Goal: among 8 crystals that contain iridium, one with a density of states near the Fermi level of 0.31 states/eV per atom, within 0.04 states/eV per atom. Candidates run one by one with PBE in VASP. The input structures are LDA relaxed structures.

The candidates, with mean atomic mass as already known:

\begin{tabular}{lrr}
\hline
candidate & structure & mean atomic mass (u) \\
\hline
PdIrSiGe & Pm & 99.8 \\
NiIrGe2 & Pmc2\_1 & 99.0 \\
Al6CuIrMo & I4mm & 57.1 \\
YIr2Si2 & I4/mmm & 105.9 \\
NiPt2IrSi2 & R-3m & 116.2 \\
CoIrRu & P3m1 & 117.4 \\
Pt3IrMo4 & Pmm2 & 145.2 \\
Au2PtIr & P-6m2 & 195.3 \\
\hline
\end{tabular}

Earlier results for crystals that contain iridium show that those with a higher mean atomic mass mostly have a higher density of states near the Fermi level. This guides the choice. Beginning with PdIrSiGe, the result is 0.19 states/eV per atom. The result is too low, so NiPt2IrSi2 follows, its mean atomic mass higher at 116.2 u. Result 0.60 states/eV per atom. Linear estimate from the last two results: mean atomic mass about 104.6 u. Closest remaining is YIr2Si2, at 105.9 u, giving 0.34 states/eV per atom. That meets the target. The search ends with this crystal after three runs.